To find which of 11 films with (110) faces reaches an electron affinity of 4.32 eV within 0.10 eV, calculations with SCAN in VASP 6.6.1 are made candidate by candidate. Prior to the calculations, r2SCAN was used to relax the crystal structures. Values of the band gap for all candidates are available from earlier calculations and appear below.

```
candidate     crystal structure    film  band gap (eV)
CuInS2(110)               I-42d   7.8 Å           0.94
CdGeAs2(110)              I-42d   8.6 Å           0.74
TiO2(110)                rutile   6.5 Å           2.75
AgGaS2(110)               I-42d   4.1 Å           2.86
TlI(110)              CsCl type  14.9 Å           2.06
SrTe(110)             rock salt  11.9 Å           1.77
ZnSnAs2(110)              I-42d   6.2 Å           0.20
ZnO(110)              rock salt  15.1 Å           0.50
PaYO4(110)             I4_1/amd   7.5 Å           3.33
GaAs(110)           zinc blende  10.0 Å           0.97
CdS(110)            zinc blende   6.2 Å           2.11
```

For films with (110) faces, earlier results indicate that the electron affinity is mostly smaller where the band gap is larger. The search uses this as a guide.

1. The first candidate is PaYO4(110), and its electron affinity comes out as 1.84 eV.
2. Since the result is too low, the next candidate has a smaller band gap. This is CdGeAs2(110), at 0.74 eV, and it gives 4.44 eV.
3. Linear estimation from the last two results suggests a band gap of about 0.86 eV. Nearest among those left is CuInS2(110), with 0.94 eV, which gives 4.30 eV.

The crystal thus meets the target within the tolerance, and the search ended.